### Finding the share of Al replaced by Ga that gives AlAgSe2 (P-4m2) the wanted lattice parameter a

Using SevenNet-0 in SevenNet 0.13.0, we look for the share of Al replaced by Ga at which AlAgSe2 (P-4m2) reaches a lattice parameter a of 3.986 Å, allowing 0.002 Å either way. Runs can only be done at the following settings: 0, 33.3, 66.7 and 100 %.

The first result, at 66.7 %, is 4.013 Å. The value is too high, but one run does not show the direction. We try 0 % next and get 3.985 Å. The target of 3.986 Å is met within the tolerance, and the search ends here. An interpolation between the runs puts exactly 3.986 Å at roughly 2.4 %.